Candidates from crystals of space group P4/mmm that contain oxygen with a required density

The question here is which of 13 crystals of space group P4/mmm that contain oxygen has a density of 6.028 g/cm³, within 0.200 g/cm³. The density is calculated one candidate at a time with PET-OMat-S in UPET 0.3.1. The following table lists the candidates together with their known mean atomic mass.

<table>
<tr><th>candidate</th><th>mean atomic mass (u)</th></tr>
<tr><td>Ba2VNiO6</td><td>48.03</td></tr>
<tr><td>Ca2VSnO6</td><td>34.58</td></tr>
<tr><td>Sr2NbVO6</td><td>41.51</td></tr>
<tr><td>VPb2AsO6</td><td>63.63</td></tr>
<tr><td>AlFeBi2O6</td><td>59.68</td></tr>
<tr><td>ZrHfPb2O6</td><td>78.01</td></tr>
<tr><td>KLaRu2O6</td><td>47.61</td></tr>
<tr><td>Ca6GeSnO2</td><td>46.38</td></tr>
<tr><td>Sr2ZrHfO6</td><td>54.09</td></tr>
<tr><td>Sr2ZrTaO6</td><td>54.34</td></tr>
<tr><td>NaNbSO2</td><td>35.99</td></tr>
<tr><td>Sr2ZrRuO6</td><td>46.35</td></tr>
<tr><td>NbFeSn2O6</td><td>48.22</td></tr>
</table>

The choice of candidates is guided by earlier results for crystals of space group P4/mmm that contain oxygen, in which a higher mean atomic mass mostly came with a higher density. For Sr2NbVO6, the first crystal calculated, the result is 5.255 g/cm³. Since the value is too low, the next candidate is Ca6GeSnO2, with a higher mean atomic mass of 46.38 u. Its result is 3.494 g/cm³. For Ca6GeSnO2 the value moved the wrong way, which shows that the mean atomic mass is not the only factor. The search continues from here. To bring the value up, we go to a higher mean atomic mass. The candidate VPb2AsO6, at 63.63 u, gives 8.485 g/cm³. From a linear estimate through the last two results, the target lies near a mean atomic mass of 55.14 u. The closest remaining candidate is Sr2ZrTaO6, at 54.34 u, which gives 6.449 g/cm³. Following a straight line through the last two results, the target should lie near a mean atomic mass of 52.42 u. The closest remaining candidate, Sr2ZrHfO6 at 54.09 u, gives 6.258 g/cm³. To bring the value down, we go to a lower mean atomic mass. The candidate Ba2VNiO6, at 48.03 u, gives 6.086 g/cm³. This is the crystal that was looked for, so the search ends here.